Steering W2Si3Ge (Cmmm) towards a target lattice parameter c through the pressure

Calculations with PBEsol, run in the unnamed plane-wave code, are used to find the pressure that brings the lattice parameter c of W2Si3Ge (Cmmm) to 9.0358 Å, allowing 0.0050 Å either way. The calculations can only be run at a fixed set of settings, however: 0, 2.5, 5 and 7.5 GPa.

The first run, at 0 GPa, gives 9.1379 Å.

At this point the value is too high. It is well established that pressure usually shortens the lattice parameters, so 5 GPa is the sensible next step. It gives 9.0683 Å.

If the last two results are joined by a straight line, the target lies at about 7.3 GPa. The nearest setting available, 7.5 GPa, gives 9.0358 Å.

This falls within the tolerance of the target, and the search ends after three runs.